# Search over the share of Se replaced by S for a desired band gap of In2TeSe (single layer)

This search looks for the share of Se replaced by S that brings the band gap of In2TeSe (single layer) to 1.89 eV, with a tolerance of 0.02 eV, using HSE06 calculations run in VASP. Structural relaxation had been done separately, with PBEsol, prior to the calculations reported here. We were able to run the calculations at 0, 25, 50, 75 and 100 %, and at no other settings.

A first calculation at 50 % gives a value of 1.77 eV.
That result is too low. To see which direction raises it, a second run is made at 0 %, giving 1.94 eV.
Drawing a straight line through the two most recent points gives roughly 15 % for the target. The closest setting we can use is 25 %, and it yields 1.85 eV.
No available setting meets the tolerance. The neighbouring settings 0 % and 25 % give results on either side of the target of 1.89 eV, but neither is close enough. The closer of the two is 25 %, at 1.85 eV. A straight line between the two results reaches the target at about 14 %.